Which of 9 crystals that contain titanium has a formation energy of -0.60 eV/atom, within 0.08 eV/atom? We calculate the formation energy with PBEsol in VASP 6.6.1, one candidate after another.

For each candidate, the volume per atom is already known from earlier calculations:

| candidate | structure | volume per atom (Å³) |
|---|---|---|
| Ti3NbSi2Ge2 | Pmmm | 15.19 |
| Ti2Ta3V2C7 | R-3m | 10.06 |
| TiTa2Ru3 | P4/mmm | 15.01 |
| Zr4Ti4CuAg3 | I4mm | 18.08 |
| Li8TiSnO8 | Amm2 | 10.20 |
| Ti3V3GaGe | R3 | 14.30 |
| TiCu2O4 | spinel | 10.38 |
| TiZnSb2S6 | R3 | 21.14 |
| Ba2TiPbO6 | Amm2 | 14.52 |

Earlier results establish a rule that holds for crystals that contain titanium: the volume per atom and the formation energy mostly rise together. This rule steers the search.

For the first candidate, TiCu2O4, the calculation yields -1.55 eV/atom. The value falls short of the target, so we move to Ba2TiPbO6, whose volume per atom of 14.52 Å³ is larger. It gives -2.48 eV/atom. The result for Ba2TiPbO6 goes against the rule of thumb and away from the target, showing that the volume per atom does not settle the question alone. We continue with TiZnSb2S6, whose volume per atom is larger at 21.14 Å³, because the last result is too low. This yields -0.62 eV/atom. This crystal meets the target of -0.60 eV/atom, and the search stops.